The task is to pick out, from 11 crystals that contain arsenic, one that has a volume per atom of 16.68 Å³ within 0.50 Å³. We calculate the volume per atom for a single candidate at a time with PBE, run in VASP.

The table below gives the mean atomic mass of each candidate, a value we already know before the search begins.

| candidate | structure | mean atomic mass (u) |
|---|---|---|
| B4SbAs2P | P-42m | 43 |
| In4As3P | Pmm2 | 89 |
| Al3AsP2O12 | C2 | 23 |
| V3As | Pm-3n | 57 |
| ScNi4As2 | P4_2/mnm | 61 |
| Al3Ga2As4P | R3m | 55 |
| Cu3AsP | Cmme | 59 |
| B5Sb3As8 | Pm | 64 |
| TaNbAs2O10 | Pmc2_1 | 42 |
| LaAsSe3 | P2_1/m | 90 |
| AlGa2BAs2N2 | P3m1 | 44 |

To choose among the candidates, we rely on earlier results for crystals that contain arsenic. In those, a higher mean atomic mass has mostly been accompanied by a larger volume per atom.

For LaAsSe3, the first candidate, the result is 26.12 Å³. The result is too high. Following our rule, we turn to V3As, which has a lower mean atomic mass of 57 u, and obtain 13.25 Å³. A linear estimate from the last two results gives a mean atomic mass of about 66 u. The closest remaining candidate is B5Sb3As8, at 64 u. The result is 21.47 Å³. To bring the value down toward the target, we pick a crystal with a lower mean atomic mass, namely Cu3AsP with 59 u. It yields 16.67 Å³. At 16.67 Å³, Cu3AsP meets the target, and we reached it after four runs.